The target is a density of 4.35 g/cm³ for MgCdSeS (Pmm2), within 0.01 g/cm³, and the variable to adjust is the share of Se replaced by Te. Each run was a calculation with PBEsol in the unnamed code. Only a fixed set of settings was available for the calculations, namely 0, 25, 50, 75 and 100 %, so the answer has to be one of these.

At 50 %, the first calculation gives 4.22 g/cm³.

As the value is too low and the right direction is not yet known, the next run was at 25 %. It gives 4.15 g/cm³.

The last two runs, joined by a straight line, point to about 96 %. At 100 %, the closest setting to that, the value is 4.35 g/cm³.

Since this is within the tolerance, the search stopped at this point, having taken three runs.